## Search over pressure for a target volume per atom in GeSnTeS (P4/mmm)

The target is a volume per atom of 24.029 Å³ for GeSnTeS (P4/mmm), within 0.200 Å³. To find the pressure that gives it, runs with vdW-DF-C09 in SIESTA were made. Calculations can only be run at 0, 2, 4 and 8 GPa.

Starting at 0 GPa, the calculation yields 26.304 Å³.

So far the value is too high. Since pressure lowers the volume per atom, the next setting lies on the side that corrects this, and 2 GPa gives 25.393 Å³.

A straight line through the last two runs reaches the target at about 5.0 GPa. The nearest available setting is 4 GPa, which gives 24.671 Å³.

Right direction, not far enough. Going further, to 8 GPa, gives 23.442 Å³.

No setting reaches the target. The results for the neighbouring settings 4 GPa and 8 GPa lie on either side of 24.029 Å³, but neither is within the tolerance. Closest is 8 GPa, at 23.442 Å³. A straight line between the two results crosses 24.029 Å³ at about 6.1 GPa.

Below, the runs appear in the sequence in which they were carried out.

| pressure (GPa) | volume per atom (Å³) |
|---|---|
| 0 | 26.304 |
| 2 | 25.393 |
| 4 | 24.671 |
| 8 | 23.442 |